### In search of the right biaxial strain in the (110) plane: the volume per atom of BeS (zinc blende)

The aim here is to find the biaxial strain in the (110) plane at which BeS (zinc blende) attains a volume per atom of 14.79 Å³, to within 0.03 Å³. The answer comes from calculations with r2SCAN, run in VASP. Calculations are available only at the following settings: -1.5, -0.75, 0, +0.75 and +1.5 %.

The first run, at 0 %, gives 14.46 Å³.

It is well established that stretching a crystal usually gives it more volume. As the current result was too low, the setting +0.75 % was the sensible next choice, and it returned 14.63 Å³.

A straight line through the previous two results meets the target at approximately +1.46 %. Running at the nearest available setting, +1.5 %, gives 14.80 Å³.

The result falls within the tolerance, which concludes the search.